The minimum direct gap of crystals of three elements and the choice of one crystal to match a target

Out of 17 crystals of three elements, the aim was to find one with a minimum direct gap of 4.336 eV, allowing 0.200 eV. Candidates were calculated one after another with PBEsol in SIESTA 5.4.2. The structures used here had first been relaxed with a different method, LDA. For every candidate, the mean atomic mass had been known beforehand. The table below gave it.

| candidate | structure | mean atomic mass (u) |
|---|---|---|
| Ba3W2O9 | R-3c | 65.98 |
| Cd6TeSe5 | Cm | 99.74 |
| Ge5Te4S | Cm | 90.56 |
| Pb2SeS | C2/m | 131.36 |
| LiNbO3 | R3c | 29.57 |
| LiNbO3 | R-3c | 29.57 |
| TiSi2O6 | C222 | 22.23 |
| MgSiO3 | Pnma | 20.08 |
| ZrSi7C8 | P3m1 | 23.99 |
| BaSnS2 | P2_1/c | 80.04 |
| YTaO4 | P2/c | 55.64 |
| BaTiO3 | Amm2 | 46.64 |
| ScIn3O6 | R3 | 48.54 |
| LiNbO3 | C2/m | 29.57 |
| AlGa2N3 | P3m1 | 34.74 |
| InBN2 | P3m1 | 38.41 |
| LiNbO3 | R-3 | 29.57 |

For crystals of three elements, earlier results indicated that a higher mean atomic mass mostly went with a smaller minimum direct gap. We used this to choose among the candidates.

For the first candidate, LiNbO3 (C2/m), the calculation gave 3.537 eV. Since the value was below the target, the search moved to a lower mean atomic mass with MgSiO3, at 20.08 u, which gave 6.112 eV. Treating the last two results as lying on a straight line suggested a mean atomic mass of about 26.63 u, so ZrSi7C8, with 23.99 u, was calculated next, yielding 0.976 eV. The value lay below the target, so the search moved to a lower mean atomic mass. For TiSi2O6, with 22.23 u, the calculation gave 4.334 eV. The value was close enough to 4.336 eV, and the search stopped with this crystal.